We look for the pressure that brings the lattice parameter a of Sr2NiIrO6 (I4/m) to 5.50 Å (tolerance 0.01 Å), calculating with PBE in Quantum ESPRESSO. Runs are only possible at the settings 0, 4, 8 and 12 GPa.

At 12 GPa, the calculation gives 5.41 Å. The value so far is too low. Since pressure usually shortens the lattice parameters, the next setting is 4 GPa, which gives 5.50 Å. This matches the target of 5.50 Å within tolerance. The search stops after two runs.